Using GPAW at the PBEsol level, we search for the biaxial strain in the (110) plane at which the minimum direct gap of InAgI2 (I4/mcm) equals 0.875 eV within 0.010 eV. All calculations were performed on structures previously relaxed at the r2SCAN level. The set of settings at which runs were possible comprises -1, 0, +1 and +2 % and no others.

A first calculation is made at 0 %, giving 0.731 eV. This value is too low, and since a single run does not indicate the direction of change, a second run is made at -1 %. It gives 0.663 eV. The straight line through the preceding two runs meets the target at roughly +2.1 %. At the nearest available setting, +2 %, the result is 0.882 eV. The result agrees with the target of 0.875 eV within the tolerance, which concludes the search.